**Search over pressure for a given maximum zone-centre phonon frequency without LO shift of MgZn2SnO4 (P-42m)**

This part of the data set records a search for the pressure that brings the maximum zone-centre phonon frequency without LO shift of MgZn2SnO4 (P-42m) to 531.0 cm⁻¹, to within 4.0 cm⁻¹, using calculations with PBE in VASP. Runs can be carried out at 0, 4, 8 and 12 GPa and at no other settings.

Starting at 4 GPa, the value obtained is 474.4 cm⁻¹. The result is too low, but one run cannot show which way the setting should change, so the next calculation is done at 8 GPa. It gives 504.1 cm⁻¹.

Drawing a straight line through the two most recent results puts the target at about 11.6 GPa. The closest setting that can be used is 12 GPa, which gives 531.7 cm⁻¹. As this lies within the tolerance of the target, the search ended at this point.